### Search among crystals that contain carbon for a given maximum zone-centre phonon frequency without LO shift

Among 12 crystals that contain carbon, one with a maximum zone-centre phonon frequency without LO shift of 1888.2 cm⁻¹, within 50.0 cm⁻¹, is sought. Each candidate gets its own r2SCAN calculation in the unnamed code.

Known mean nearest-neighbour distance of the candidates, taken from earlier calculations:

```
candidate          mean nearest-neighbour distance (Å)
Zr3CN2 (I4/mmm)                                   2.30
SrC2 (I4/mmm)                                     1.76
HfTa2C3 (P-3m1)                                   2.25
Mo2SiC (P-6m2)                                    2.29
TiAl2Mo3C2 (P3m1)                                 2.27
Si4GeC5 (I-4)                                     1.89
Nb2CN (R-3m)                                      2.20
ScNbC2 (R-3m)                                     2.25
VC (rock salt)                                    2.07
HfSi4C5 (I-4)                                     1.92
CuCSN (P6_3mc)                                    1.47
HfTiC2 (P4/mmm)                                   2.25
```

The choice follows earlier results for crystals that contain carbon: those with a larger mean nearest-neighbour distance mostly have a lower maximum zone-centre phonon frequency without LO shift.

1. HfTiC2 is calculated first and gives 651.4 cm⁻¹.
2. Since the value is too low, SrC2 is tried next for its smaller mean nearest-neighbour distance of 1.76 Å. It gives 1906.9 cm⁻¹.

The search ends here, with this crystal as the answer.